Pressure as a control parameter for the density of Pd4SiGe3 (P2_1/m)

The aim was to identify the pressure at which Pd4SiGe3 (P2_1/m) has a density of 9.33 g/cm³, within 0.03 g/cm³. To this end, PBEsol calculations were carried out with the unnamed plane-wave code. The available settings are restricted to 0, 3, 6, 9 and 12 GPa.

A first run at 0 GPa gave 8.99 g/cm³. The value obtained so far was too low. Since pressure raises the density, the search moved to 3 GPa, which gave 9.17 g/cm³. A linear estimate based on the last two results places the target near 5.7 GPa. The closest available setting is 6 GPa, at which 9.33 g/cm³ was obtained. This is within the tolerance, and the search was therefore ended.

The following table collects every run described in this section, in the sequence in which it was carried out.

| pressure (GPa) | density (g/cm³) |
|---|---|
| 0 | 8.99 |
| 3 | 9.17 |
| 6 | 9.33 |